### Which biaxial strain in the (100) plane gives SiO2 (rutile) the wanted in-plane stress

MACE-MPA-0 calculations in MACE 0.3.16 are used to find the biaxial strain in the (100) plane that gives SiO2 (rutile) an in-plane stress of 12.019 GPa. A result within 1.000 GPa counts as a match. No setting other than -2, -1, +1 and +2 % is open for a run.

At −2 %, the first result is −11.878 GPa. So far the result is too low. Since more stretching needs more tensile stress, the search moves to +1 %. The value there is 5.773 GPa. By a straight line through the last two results, the target lies at about +2.1 %. +2 % is the nearest setting that can be used. It gives 11.426 GPa. This is within the tolerance of the target. The search ends.